# Finding the biaxial strain in the (010) plane that gives TaW3Se8 (Pmm2) a wanted volume per atom

Calculations with r2SCAN+D3(BJ) in VASP are used to determine the biaxial strain in the (010) plane at which the volume per atom of TaW3Se8 (Pmm2) comes to 21.425 Å³, within a tolerance of 0.050 Å³. The calculations, however, can only be carried out at -1.6, -0.8, 0, +0.8 and +1.6 %, and at no other settings.

At 0 %, the initial run gives a value of 20.866 Å³. The result up to this point is too low. It is known that stretching a crystal usually gives it more volume, so the setting has to be shifted accordingly, and with +1.6 % the calculation gives 21.406 Å³. This meets the target of 21.425 Å³ within the tolerance, and so the search is finished.